Which biaxial strain in the (100) plane brings the mean nearest-neighbour distance of Co3NiSi8 (C2/m) to 2.3160 Å, within 0.0005 Å, can be answered with PET-OMat-S calculations in UPET, and that is what was done here. The choice is restricted to 0, +0.8, +1.6 and +2.4 %, since those are the only settings at which runs can be made.

The first run, at +2.4 %, gives 2.3228 Å.

At this point the result is too high. We know that stretching a crystal usually moves its atoms apart, so the search moves to +1.6 %, and that run gives 2.3197 Å.

From a straight line through the last two runs, the target should be met at around +0.65 %. The closest setting is +0.8 %, and it gives 2.3160 Å.

That meets the target within the tolerance, so we can stop here.